This search goes through 12 crystals of space group P-6, calculating one minimum optical phonon frequency at a time with PET-OMat-S in UPET, until one comes within 4 cm⁻¹ of 124 cm⁻¹.

For each candidate we already have the bulk modulus from previous calculations:

| candidate | bulk modulus (GPa) |
|---|---|
| Ca3Ag3AsP2 | 64 |
| ZrTa2N3 | 269 |
| Hf6FeTeS | 118 |
| HfTi5O6 | 215 |
| Sc6SiSnB | 78 |
| HfVN2 | 247 |
| SrHfZn6Ge3 | 70 |
| Ta2CrN3 | 275 |
| TaVCN | 278 |
| Mg3Hg3As2P | 51 |
| HfMoN2 | 274 |
| TiTa2N3 | 261 |

In earlier results for crystals of space group P-6, the bulk modulus and the minimum optical phonon frequency mostly rise together, so a higher bulk modulus points to a higher minimum optical phonon frequency. This guides the choice. The first candidate is Ca3Ag3AsP2, with a minimum optical phonon frequency of 67 cm⁻¹. The value lies below the target. We therefore choose a crystal with a higher bulk modulus, namely Hf6FeTeS (118 GPa), which gives 68 cm⁻¹. Since the result is below the target, we look for a higher bulk modulus. HfVN2, at 247 GPa, gives 126 cm⁻¹. That is close enough to 124 cm⁻¹, and the search among the crystals is complete.